We look for a crystal with a band gap of 2.3 eV, within 0.2 eV, among 12 crystals of four elements. Candidates are calculated one at a time with GLLB-SC, using GPAW 26.7.0. Before these calculations, the structures were relaxed with PBEsol. The known mean atomic mass of all candidates is listed below.

```
candidate,mean atomic mass (u)
Sr2Ca2SiGe (Pmn2_1),59.35
TiSnPb2O6 (P4mm),67.70
SnPbTeSe (R3m),133.12
ZrHf2TiO8 (P-42m),52.01
ScAlGa2N4 (P-42m),33.43
MgZn2CdSe4 (Cm),72.92
Sr2ZnMoO6 (Fm-3m),43.26
BaTi2PbO6 (Pmc2_1),53.63
BaSrZr2O6 (Amm2),50.34
Cd2HgSeS2 (I-4m2),94.75
Al3Ga2InAs6 (Pm),65.40
HfTi2GeO8 (P3),39.57
```

Since earlier results for crystals of four elements mostly pair a higher mean atomic mass with a smaller band gap, the mean atomic mass of each candidate serves as a guide to its band gap.

First, SnPbTeSe is calculated, giving 0.4 eV. The result is below the target. We therefore move to a crystal with a lower mean atomic mass, namely Cd2HgSeS2 (94.75 u), which gives 1.2 eV. From the last two results, a straight line reaches the target at a mean atomic mass of roughly 41.99 u. The remaining candidate closest to this is Sr2ZnMoO6, at 43.26 u, and it gives 3.8 eV. A linear estimate from the last two results places the target near a mean atomic mass of 72.97 u. The closest remaining candidate is MgZn2CdSe4 (72.92 u), which gives 2.4 eV. That value is close enough to 2.3 eV, so this crystal is the one sought, found after four runs.